Which of 10 crystals of space group P4/mmm has a maximum zone-centre phonon frequency without LO shift of 374.84 cm⁻¹, within 20.00 cm⁻¹, is settled here by calculating the candidates one after another with PBEsol in Quantum ESPRESSO 7.5. For each candidate, the mean nearest-neighbour distance is already known from earlier calculations and is given in the following table.

```
candidate  mean nearest-neighbour distance (Å)
Al2CoCu                                   2.47
TiVC2                                     2.10
MgNbC2                                    2.21
Cd3BN3                                    1.89
NiRuSi2                                   2.45
CoPdSi4                                   2.34
TiGa                                      2.77
Hf3TiN4                                   2.17
ScGaN2                                    2.18
PtWMo2                                    2.77
```

As earlier results for crystals of space group P4/mmm show, those with a larger mean nearest-neighbour distance tend to have a lower maximum zone-centre phonon frequency without LO shift, which serves as a guide in choosing candidates.

The first candidate is TiVC2, with a maximum zone-centre phonon frequency without LO shift of 694.01 cm⁻¹. Next comes CoPdSi4, chosen for its larger mean nearest-neighbour distance of 2.34 Å because the last result was too high, and it yields 392.40 cm⁻¹. This crystal is therefore the one that was sought.